Question: which biaxial strain in its plane gives LaCeTe6 (single layer) a film height of 9.352 Å, within 0.007 Å? It is answered by runs with PET-OMat-S in UPET. The setting must be one of -1, -0.5, 0, +0.5 and +1 %, as no other runs are possible.

The first run, at 0 %, gives 9.313 Å. One run cannot tell which way raises the value, so the next is at -0.5 %. It gives 9.348 Å. That result is close enough to the target of 9.352 Å, and the search stops after two runs.